We want to find the pressure at which Ta3NbSi4 (Pmmm) has a lattice parameter b of 3.7109 Å, within 0.0030 Å. The runs are done with PBEsol, using VASP 6.6.1. We should keep in mind that runs can only be made at the following settings: 0, 5, 10 and 20 GPa.

Starting at 10 GPa, we find 3.6921 Å. The value so far is too low. Since pressure usually shortens the lattice parameters, the next setting should lie on the side this indicates, and so we take 0 GPa, which gives 3.7308 Å. From a linear estimate based on the last two runs, the target should lie near 5.1 GPa. The run at 5 GPa, as close as the settings allow, gives 3.7103 Å. This is within the tolerance, and the search is complete after three runs.